## Screening crystals that contain oxygen by density

Here we go through 13 crystals that contain oxygen, calculating the density of one at a time with PET-OMat-S in UPET 0.3.1, until one reaches 9.02 g/cm³ within 0.10 g/cm³.

The known mean atomic mass of each candidate is given in the following table.

| candidate | structure | mean atomic mass (u) |
|---|---|---|
| MgSb2O6 | P4_2/mnm | 40.42 |
| CsCr2O6 | Fd-3m | 36.99 |
| ZrSiGeO6 | P2 | 31.99 |
| Nb2O5 | C2/c | 37.97 |
| LaFe2BiO6 | R-3 | 55.56 |
| ZrHfGe2O8 | P422 | 45.25 |
| Ce2AlFeO6 | P4/mmm | 45.91 |
| KLaSn2O6 | P4/mmm | 51.14 |
| MoTe3O12 | Cmmm | 41.92 |
| BaCo2AsPO8 | R3 | 37.62 |
| LaScAl2O6 | R32 | 33.38 |
| Hf2NbVO8 | Pmm2 | 52.40 |
| TaInN2O | C2/m | 67.96 |

Earlier work on crystals that contain oxygen shows that their densities mostly grow with their mean atomic masses, so the mean atomic mass of a candidate is a fair guide to its density.

We start with ZrSiGeO6, which gives 2.86 g/cm³.

This is too low, so we go to a crystal with a higher mean atomic mass: TaInN2O, whose mean atomic mass is 67.96 u. It gives 9.03 g/cm³.

So this is the crystal that matches the target of 9.02 g/cm³, and the search ends.